The task is to find the biaxial strain in the (0001) plane at which the density of Zn2SeS (P3m1) reaches 4.79 g/cm³, within 0.01 g/cm³. Calculations with Stillinger-Weber in LAMMPS answer it. The search is limited to -1.6, -0.8, 0, +0.8 and +1.6 %. Runs cannot be made at any other setting.

The opening run uses 0 %. It yields 4.71 g/cm³.

The value so far is too low. It is known that stretching a crystal usually lowers its density. The next setting is therefore -0.8 %. It gives 4.75 g/cm³.

A linear estimate from the last two runs points to about -1.60 %. The closest setting that can be used is -1.6 %. The result there is 4.79 g/cm³.

The target is met. The search ends here, after three runs.